Target: an in-plane stress of -4.1 GPa for MgTi11Si8 (P4/m), within 0.4 GPa. Variable: biaxial strain in the (001) plane. Method: PBE in VASP. The calculations can be done at -1.6, -0.8, +0.8 and +1.6 % and at no other setting.

The search begins at +1.6 %, with a result of 3.6 GPa.

Because more stretching needs more tensile stress and the current value is too high, the next setting to try is -0.8 %. This yields -2.0 GPa.

A straight line through the last two runs reaches the target at about -1.70 %. The nearest available setting is -1.6 %. It gives -4.1 GPa.

The tolerance is met. The search stops here.